Finding a crystal of a chosen change in volume per atom among sulfur-doped crystals

A search is made among 8 sulfur-doped crystals for a change in volume per atom of 3.35 %, within 0.20 %. One candidate at a time is calculated, with r2SCAN in the unnamed plane-wave code. Values of distance to the site's neighbours from earlier calculations are given for each candidate in the table below.

```
candidate,crystal structure,defect,mean distance to neighbours (Å)
Hf4CN2,I4/mmm,"S-doped, cell of 35 atoms",2.452
RbSn2AsBr2,P-6m2,"S-doped, cell of 24 atoms",3.243
BaAl2O4,P6_322,"S-doped, cell of 42 atoms",2.238
InAs,I-4m2,"S-doped, −3% biaxial strain in the (001) plane, cell of 32 atoms",2.639
Sc7AlN8,C2/m,"S-doped, cell of 32 atoms",2.410
ZnAl2O4,spinel,"S-doped, cell of 28 atoms",2.222
Ca2PtO4,Pbam,"S-doped, cell of 28 atoms",2.270
MgSnAsP,I2_12_12_1,"S-doped, cell of 32 atoms",2.591
```

Among sulfur-doped crystals, a larger distance to the site's neighbours has mostly gone with a smaller change in volume per atom in earlier results. The choice is guided by this. The first candidate is S-doped BaAl2O4, with a change in volume per atom of 4.40 %. To bring the result down, S-doped Sc7AlN8 is calculated next, with a larger distance to the site's neighbours of 2.410 Å. It gives 3.25 %. With this, a crystal matching the target of 3.35 % is identified. The search ends here.